Picking a candidate from crystals of space group P3m1 by maximum zone-centre phonon frequency without LO shift

Among 13 crystals of space group P3m1, we want one whose maximum zone-centre phonon frequency without LO shift is 328.0 cm⁻¹, within 10.0 cm⁻¹. The maximum zone-centre phonon frequency without LO shift is calculated for each candidate in turn, with PBE+D3(BJ) in SIESTA.

For reference, the known values of mean atomic mass are:

| candidate | mean atomic mass (u) |
|---|---|
| ZnCdHgS3 | 79 |
| ZnCdHgTe3 | 127 |
| GaAlSb2 | 85 |
| GaAlAs2 | 62 |
| Al2SbAs | 63 |
| Ga2InSbAs2 | 88 |
| MgZnSeS | 50 |
| HgPbTeSe | 154 |
| Mg2HgTe2Se | 97 |
| GaAlP2 | 40 |
| MgZn3Te2S2 | 67 |
| LaLuO3 | 72 |
| Mg2AsCl | 40 |

Within crystals of space group P3m1, the maximum zone-centre phonon frequency without LO shift is mostly lower when the mean atomic mass is higher, based on earlier results. We lean on that here. The first candidate is MgZnSeS, and its maximum zone-centre phonon frequency without LO shift comes out at 364.9 cm⁻¹. The result is above target, so a higher mean atomic mass is called for. Al2SbAs has 63 u and comes out at 364.2 cm⁻¹. Above target, so on to ZnCdHgS3, where the mean atomic mass is higher (79 u). It gives 322.6 cm⁻¹. That matches the target of 328.0 cm⁻¹, and the search ends with this crystal.